Matching a prescribed transverse speed of sound within crystals that contain aluminium

This section identifies which of 12 crystals that contain aluminium has a transverse speed of sound of 4.82 km/s, within 0.10 km/s. The transverse speed of sound is calculated for one candidate at a time with PBEsol in VASP 6.6.1. For each candidate, the mean atomic mass is available in advance:

```
candidate          mean atomic mass (u)
TiAl2 (Cmmm)                       33.9
Y3Mg2Al (P-3m1)                    57.1
AlN (zinc blende)                  20.5
GaAlAs2 (I-42d)                    61.6
Al3GaSb2AsP (Pm)                   62.5
AlGaHgS4 (I-4)                     60.8
AlB2AsP2 (I-4m2)                   30.9
Lu2MgAl (Heusler)                 100.3
NbAl6Mo (Cmmm)                     43.8
Nb6AlIr (Pm-3)                     97.1
GaAlN2 (I-42d)                     31.2
ScAlIn2N4 (R3m)                    44.7
```

For crystals that contain aluminium, previous results show a lower transverse speed of sound in most cases where the mean atomic mass is higher. This relation directs the search.

Calculated first, ScAlIn2N4 has a transverse speed of sound of 4.22 km/s. The value lies below the target. The search therefore moves to TiAl2, with a lower mean atomic mass of 33.9 u, and obtains 4.87 km/s. This crystal is therefore the one sought, and the search ends.